### Searching crystals of three elements for a given Debye temperature

The question here is which of 13 crystals of three elements reaches a Debye temperature of 252.6 K, within 20.0 K. Candidates are calculated one after the other with PET-MAD-S 1.6, using UPET. Earlier calculations give the volume per atom for every candidate, as shown in the following table.

| candidate | volume per atom (Å³) |
|---|---|
| Zr5SiN6 (C2/m) | 11.46 |
| LiYS2 (R-3m) | 20.42 |
| Ta3VS10 (P-4) | 22.99 |
| GaInBi2 (P3m1) | 35.27 |
| TiNbN2 (P4/nmm) | 10.18 |
| MgSn2Bi2 (R-3m) | 30.06 |
| NaMgF3 (cubic perovskite) | 11.73 |
| Mg10AlTl (C2) | 22.09 |
| ZnSnBi2 (R3m) | 34.61 |
| Ga2In3N5 (Imm2) | 13.78 |
| MgHgS2 (R3m) | 24.39 |
| Al4SbP3 (P-43m) | 22.59 |
| Cu2AgPt (Pmm2) | 14.06 |

Among crystals of three elements, earlier results suggest that the Debye temperature mostly falls as the volume per atom rises. The search uses this to choose the next candidate. The search starts with Ga2In3N5, whose Debye temperature turns out to be 456.4 K. That is above the target. The next candidate therefore has a larger volume per atom: Al4SbP3, at 22.59 Å³, which gives 433.6 K. The last result is too high, so a crystal with a larger volume per atom is next: MgSn2Bi2, whose volume per atom is 30.06 Å³. It gives 175.5 K. To bring the result up, the search picks a crystal with a smaller volume per atom: MgHgS2 (24.39 Å³). It gives 209.1 K. That is below the target. The next candidate therefore has a smaller volume per atom: Ta3VS10, at 22.99 Å³, which gives 249.1 K. This is the crystal that was looked for, found after five runs.